**Tuning the density of CdSe (wurtzite) by pressure**

We searched for the pressure that brings the density of CdSe (wurtzite) to 6.34 g/cm³ within 0.03 g/cm³, calculating each setting with LDA in VASP. Calculations are available only at 0, 2, 4 and 6 GPa, so the answer is limited to these settings.

A first calculation at 2 GPa yields 6.00 g/cm³.

The value so far is too low, and since pressure raises the density, the next run moved to 6 GPa, which gave 6.33 g/cm³. The result falls within the tolerance, so no further runs are needed. In total the search took two runs.